## Screening crystals of space group Cm for a wanted value of density

Here I look among 15 crystals of space group Cm for one with a density of 4.4 g/cm³ within 0.2 g/cm³, calculating each candidate in turn with r2SCAN+rVV10 in VASP.

Below is the mean atomic mass of every candidate, known before the search.

<table>
<tr><th>candidate</th><th>mean atomic mass (u)</th></tr>
<tr><td>Sn8TeSe7</td><td>101.88</td></tr>
<tr><td>AlB5SbN5</td><td>22.74</td></tr>
<tr><td>ScGeSbTe4</td><td>107.11</td></tr>
<tr><td>Ge3Sn5O8</td><td>58.71</td></tr>
<tr><td>WMoSe2S2</td><td>83.64</td></tr>
<tr><td>Ni7PtSi8</td><td>51.91</td></tr>
<tr><td>Sn8TeO7</td><td>74.33</td></tr>
<tr><td>ZnPbSe2</td><td>107.63</td></tr>
<tr><td>Si4GeSn3</td><td>67.64</td></tr>
<tr><td>Sn3Bi6Te11Se</td><td>147.27</td></tr>
<tr><td>Bi3SbTe3SeS2</td><td>127.46</td></tr>
<tr><td>ZnCd3Se2S2</td><td>78.08</td></tr>
<tr><td>HfTiSe2S2</td><td>74.74</td></tr>
<tr><td>AlBN2</td><td>16.45</td></tr>
<tr><td>Bi3SbSe4S2</td><td>112.87</td></tr>
</table>

Earlier results for crystals of space group Cm show that those with a higher mean atomic mass mostly have a higher density. I use this to choose the next candidate. I start with AlB5SbN5, whose density comes out as 2.8 g/cm³. To bring the value up I need a higher mean atomic mass, so I calculate Si4GeSn3 (67.64 u) and find 4.4 g/cm³. This crystal meets the requirement, and the search ends.